To find which of 13 crystals that contain titanium reaches a density of states near the Fermi level of 1.41 states/eV per atom to within 0.03 states/eV per atom, candidates were calculated in turn using AM05 as implemented in VASP 6.6.1. Values of the mean nearest-neighbour distance from earlier calculations are available for all candidates and are given in the table.

| candidate | mean nearest-neighbour distance (Å) |
|---|---|
| Ti3Cu4 (I4/mmm) | 2.56 |
| TiTaN2 (P4/mmm) | 2.14 |
| HfTi2MoSi4 (Pm) | 2.48 |
| TiTaPb2O6 (P4/mmm) | 2.13 |
| TiPt (CsCl type) | 2.72 |
| Ti2NbGe6 (C222) | 2.65 |
| TiTaGe (I4/mmm) | 2.62 |
| Ti2Al (P6_3/mmc) | 2.65 |
| HfTiCN (P4/mmm) | 2.20 |
| TiAlNiCu (F-43m) | 2.55 |
| TiVO4 (I-4m2) | 1.91 |
| TiNbSi4 (I4/mmm) | 2.55 |
| TiMo3 (Pm-3n) | 2.56 |

Earlier results for crystals that contain titanium show that those with a larger mean nearest-neighbour distance mostly have a higher density of states near the Fermi level, and this trend guided the choice.

Starting with TiNbSi4, the calculation gives a density of states near the Fermi level of 0.64 states/eV per atom. The value being too low, the search turns to TiPt, which has a larger mean nearest-neighbour distance (2.72 Å). Its calculated value is 1.41 states/eV per atom. This crystal is therefore the one that was sought, and the search ended there.